## Finding the share of Sr replaced by Ba at which Sr2NbAlO6 (P4/mmm) reaches the wanted band gap

Using HSE06@PBE in GPAW, we search for the share of Sr replaced by Ba at which the band gap of Sr2NbAlO6 (P4/mmm) equals 2.43 eV within 0.01 eV. The crystal structures were relaxed beforehand with r2SCAN. Only the settings 0, 25, 50, 75 and 100 % are available for runs.

Starting at 50 % gives 2.47 eV.

The value is too high. With one run the direction is unknown, so we try 75 %, which gives 2.43 eV.

The result meets the target of 2.43 eV within tolerance, and the search is complete.